Among 12 crystals that contain germanium, a crystal with a band gap of 2.8 eV, within 0.1 eV, is sought. The candidates are calculated individually with HSE06 in the unnamed code. Prior to these calculations, all structures were relaxed using rVV10. For all candidates, the mean atomic mass is available in advance, as follows.

| candidate | mean atomic mass (u) |
|---|---|
| GeSn3O4 (Cm) | 61.59 |
| Sc2Ge2Te5 (P-3m1) | 97.02 |
| GeSnBi4S8 (C2/m) | 91.70 |
| Ge4PbTe4S (R3m) | 104.02 |
| InGe2SbTe5 (P3m1) | 113.32 |
| GeBiSbTe4 (R3m) | 130.54 |
| HfGe3Sn2O9 (P4mm) | 51.85 |
| Ge7SnTe4 (Cm) | 94.79 |
| GeSnSeS3 (P3m1) | 61.08 |
| GeSnO2 (Pmn2_1) | 55.83 |
| GeBi2Te4 (R-3m) | 143.00 |
| GeSnTe (P2_1/m) | 106.31 |

Among crystals that contain germanium, a higher mean atomic mass has in earlier results mostly gone together with a smaller band gap. The search makes use of this tendency.

The first candidate is Ge7SnTe4, with a band gap of 0.0 eV. The result is too low, so a crystal with a lower mean atomic mass is taken next: HfGe3Sn2O9, with a mean atomic mass of 51.85 u. It gives 2.8 eV. This is the crystal that was sought, and the search ends here.